The search ran over 12 crystals of two elements, looking for a mean nearest-neighbour distance of 2.522 Å within 0.030 Å. Candidates were calculated one after another with LDA in GPAW. For every candidate the mean atomic mass was on hand from the start, listed in the table below.

| candidate | mean atomic mass (u) |
|---|---|
| MgPd3 (Cu3Au type) | 86 |
| ZrGe (rock salt) | 82 |
| AlAs (rock salt) | 51 |
| Ga6O (R-3m) | 62 |
| Si7Ge (P-4m2) | 34 |
| CoO (rock salt) | 37 |
| Si3Ge (R-3m) | 39 |
| Ca2As (I4/mmm) | 52 |
| VN (rock salt) | 32 |
| FePt (CsCl type) | 125 |
| WMo (R-3m) | 140 |
| Al2Re (P6_3/mmc) | 80 |

Among crystals of two elements, earlier results showed a higher mean atomic mass mostly going with a larger mean nearest-neighbour distance, and that guided which candidate we picked. First up was MgPd3. Its mean nearest-neighbour distance was 2.733 Å. It was too high, so we went for a crystal with a lower mean atomic mass. That was Ga6O, at 62 u, and it came out at 2.101 Å. Going by a straight line through the two latest results, we wanted a mean atomic mass near 78 u. That pointed to Al2Re, with 80 u, which gave 2.508 Å. That matched 2.522 Å, which made this the crystal we had been after.